Which biaxial strain in the (001) plane gives SrI2 (fluorite) a density of 4.236 g/cm³? The tolerance is 0.020 g/cm³. Runs with SevenNet-0 in SevenNet 0.13.0 settle this. Runs are available only at the following settings: -1.5, 0, +1.5 and +3 %.

Starting at 0 % gives a value of 4.324 g/cm³.

The value so far is too high. It is known that stretching a crystal usually lowers its density. The next setting is chosen on the side this points to. That setting is +3 %. It gives 4.124 g/cm³.

The last two runs define a straight line. It meets the target at about +1.3 %. At +1.5 %, the nearest setting, the value is 4.224 g/cm³.

This value counts as a match for the target of 4.236 g/cm³. The search ends here.